Setting the biaxial strain in the (0001) plane for a given density of Y2MgTe4 (P-6m2)

The density of Y2MgTe4 (P-6m2) is to be brought to 4.241 g/cm³, within 0.009 g/cm³, by choice of the biaxial strain in the (0001) plane. Runs at several settings are calculated with r2SCAN in VASP. Runs can be performed at the following settings only: -1, 0, +1 and +2 %.

A first run at 0 % gives 4.184 g/cm³. Because stretching a crystal usually lowers its density, a value that is too low indicates on which side the next setting should lie. The setting −1 % was taken and yielded 4.239 g/cm³. Since the tolerance is satisfied, the search stops at this point, after two runs.